### Reaching a target band gap in Cu2O (Pn-3m) by varying the pressure

To find the pressure at which Cu2O (Pn-3m) has a band gap of 0.515 eV, within 0.010 eV, a series of TPSS calculations was run in VASP. Only the settings 0, 4, 8 and 16 GPa were available for the runs.

At 8 GPa, the first calculation gives a value of 0.650 eV. This is too high, and a single run does not show which direction to go, so a second run is made at 0 GPa. It gives 0.518 eV. This meets the target of 0.515 eV within the tolerance, so the search stops after two runs.